My aim is a crystal among 13 crystals that contain phosphorus with a minimum direct gap of 5.607 eV, give or take 0.200 eV. I run r2SCAN calculations in VASP for one candidate after another. The starting point was a set of structures relaxed earlier with PBEsol. The following table lists the known mean atomic mass for each candidate.

| candidate | mean atomic mass (u) |
|---|---|
| Rb4PCl (P-6m2) | 68 |
| Ga4SbAs2P (P-42m) | 73 |
| Al3Ga3PN5 (Cm) | 33 |
| K4CuAgP2 (C2/m) | 49 |
| In8As7P (I-42m) | 92 |
| In4AsP3 (Cm) | 78 |
| TiP2S6 (Fdd2) | 34 |
| AlGa6As4P3 (R3m) | 60 |
| Al5SbAs2P2 (Imm2) | 47 |
| GaPO4 (I-4) | 27 |
| Ba2LaPO6 (Fm-3m) | 54 |
| P2S5 (Fdd2) | 32 |
| B3SbP2 (Imm2) | 36 |

Earlier results for crystals that contain phosphorus indicate that the minimum direct gap tends to be smaller when the mean atomic mass is higher, so I chose candidates with this in mind.

I started with Al3Ga3PN5. Its minimum direct gap comes out as 0.304 eV.

The value is too low. So the next pick is GaPO4, whose mean atomic mass is lower, at 27 u. It gives 5.737 eV.

This is the crystal I was looking for, so the search ends after two runs.